# Finding the biaxial strain in the (10-10) plane that gives BaO (NiAs type) a chosen band gap

The aim is to find the biaxial strain in the (10-10) plane at which BaO (NiAs type) has a band gap of 3.72 eV, within 0.01 eV. The runs were made with HLE16 in VASP. The crystal structures had been relaxed with HSE06 before these calculations. For this question the available settings are -3, -2, -1 and 0 %. No other values can be computed.

Starting at 0 %, the calculation gives 3.78 eV. The first run used a setting at one end of the available range, and its result was too high. Only settings on one side of it remain, so the next run uses −1 %, which gives 3.75 eV. Drawing a straight line through the two latest points puts the target at roughly −2.0 %. At −2 %, the nearest available setting, the result is 3.72 eV. This is close enough to the target to fall within the tolerance, and the search finishes with three runs.